Calculations with the unnamed plane-wave code at the PBEsol level were used to find the biaxial strain in the (0001) plane for which the maximum zone-centre phonon frequency without LO shift of GaInS3 (R3c) lies within 2.0 cm⁻¹ of 366.0 cm⁻¹. I could run the calculations only at the following settings: -3, -1.5, 0, +1.5 and +3 %.

I began at +1.5 %, which gave 336.9 cm⁻¹. The value was too low. Since one run alone does not indicate the direction, a second run followed at +3 %, giving 326.9 cm⁻¹. According to a linear estimate, the target lies at about -2.9 %. The run at -3 %, as close to this as the settings allow, gave 367.0 cm⁻¹. This is within the tolerance, so the search ended there after three runs.